Which of 13 crystals that contain zinc reaches a minimum direct gap of 1.74 eV, within 0.06 eV, is settled by calculation. With PW91 in VASP, the candidates are treated one at a time. A word on the structures: they were relaxed with PBE before the calculations reported here. For every candidate the mean atomic mass is already known, and the table below lists it.

| candidate | structure | mean atomic mass (u) |
|---|---|---|
| Zn4SiGeO8 | I-4 | 35.02 |
| Zn3SO2 | Imm2 | 43.37 |
| CaZnCd2O4 | P3m1 | 49.28 |
| MgZnO2 | Pmn2_1 | 30.42 |
| MgZnCd2O4 | P3m1 | 47.31 |
| Zn2GeSnO6 | R3 | 41.81 |
| ZnSnO3 | R3c | 46.42 |
| Zn3SeS2 | C222 | 56.54 |
| Mg2ZnSi3N6 | Cm | 23.52 |
| ZnCdTe2 | R3m | 108.25 |
| ZnIn2Se4 | I-4 | 87.27 |
| ZnAs | Pbca | 70.15 |
| ZnO | rock salt | 40.69 |

Among crystals that contain zinc, a higher mean atomic mass has mostly gone together with a smaller minimum direct gap in earlier results, and the search makes use of this. First we calculate ZnO, which gives 2.02 eV. This is too high, so the next candidate should have a higher mean atomic mass: CaZnCd2O4, with a mean atomic mass of 49.28 u. It gives 0.65 eV. A linear estimate from the last two results places the target near a mean atomic mass of 42.45 u. The closest candidate left is Zn2GeSnO6, with 41.81 u. It yields 1.77 eV. Its result lies within the tolerance of the target, so this is the crystal sought, found after three runs.